Calculations with SevenNet-0+D3(BJ), carried out in SevenNet 0.13.0, are used to find the biaxial strain in the (0001) plane at which WMoS4 (P-3m1) has a mean nearest-neighbour distance of 2.413 Å, to within 0.001 Å. At settings other than -0.5, 0, +0.5 and +1 %, no runs could be done.

The first run, at 0 %, gives 2.405 Å. The current result is too low, and stretching a crystal usually moves its atoms apart. This fixes the side on which the next setting is chosen. At +1 % the calculation gives 2.412 Å. Since this value satisfies the tolerance, the search terminates after two runs.